Using MACE with MACE-MPA-0, we calculate the elastic constant C11 of 8 crystals with the spinel structure that contain sulfur one at a time, until one reaches 70.6 GPa within 1.0 GPa. For each candidate, the formation energy from earlier calculations is as follows.

| candidate | formation energy (eV/atom) |
|---|---|
| FeCo2S4 | -0.43 |
| Lu2HgS4 | -1.53 |
| Lu2CdS4 | -1.69 |
| V2HgS4 | -0.66 |
| La2CdS4 | -1.66 |
| Fe2HgS4 | -0.26 |
| Lu2ZnS4 | -1.70 |
| CaLu2S4 | -2.07 |

Guiding the search is a trend seen earlier in crystals with the spinel structure that contain sulfur, whose members with a higher formation energy mostly show a higher elastic constant C11.

The first candidate is V2HgS4, with an elastic constant C11 of 99.0 GPa. Above target, so we choose a lower formation energy. Lu2HgS4 (-1.53 eV/atom) gives 78.4 GPa. A straight line through the last two results puts the target at a formation energy of about -1.86 eV/atom. Of the candidates left, Lu2ZnS4 comes nearest with -1.70 eV/atom, and it gives 100.2 GPa. The rule of thumb fails for Lu2ZnS4, whose result moved away from the target. Formation energy is not everything, so we keep going. With the result too high, we turn to CaLu2S4, which has a lower formation energy (-2.07 eV/atom). Result: 70.0 GPa. With this result, the crystal that was looked for is found after four runs.